### Formation energy of MgGa2O4 (spinel) as a function of share of Ga replaced by In

Using PBE in Quantum ESPRESSO, runs at several settings of the share of Ga replaced by In are made until the formation energy of MgGa2O4 (spinel) lies within 0.010 eV/atom of -2.112 eV/atom. Calculations are available only at 0, 25, 50, 75 and 100 %.

The first run, at 100 %, gives -1.873 eV/atom. The value from the first run, at the end of the range, is too high. The search therefore continues on the one remaining side with 75 %, which yields -1.911 eV/atom. The last step went in the right direction but not far enough, so the next run is at 50 %. It gives -1.963 eV/atom. Moving further in the same direction, to 25 %, gives -2.029 eV/atom. The change was in the right direction, though too small, so 0 % is tried next, with -2.109 eV/atom. This run is within the tolerance, and the search concludes after five runs.